Which of the 11 crystals of 5 elements has a band gap of 0.820 eV, within 0.080 eV, is found by calculating candidates in turn with PBEsol in VASP.

The following table lists the formation energy of each candidate, known from earlier calculations.

| candidate | formation energy (eV/atom) |
|---|---|
| Ta2Nb2SbAs4P3 (Cm) | -0.5665 |
| MgCdCu4Sn2S8 (P-42m) | -0.5329 |
| Sc4Al3GaIn2N10 (Cm) | -1.1697 |
| In4Cu4TeSe3S4 (P1) | -0.3920 |
| Al2Ga2SbAsP2 (Cm) | -0.3227 |
| AlGa2Sb3As4P2 (Cm) | -0.0799 |
| SrHfSnPbO6 (P4/mmm) | -2.4730 |
| RbCdHCO3 (P-6m2) | -1.2002 |
| AlGa7In4As6P6 (P1) | -0.2665 |
| Be2SiSnSb3As (P1) | 0.0312 |
| SrZrSnPbO6 (P4/mmm) | -2.4190 |

Among crystals of 5 elements, a higher formation energy has mostly gone with a smaller band gap in earlier results. The search uses this as a guide.

First candidate: AlGa2Sb3As4P2, with 0.000 eV.

The last result is too low, so the next candidate has a lower formation energy: Sc4Al3GaIn2N10, with -1.1697 eV/atom. It gives 0.857 eV.

The result is within the tolerance, so this is the crystal that was looked for.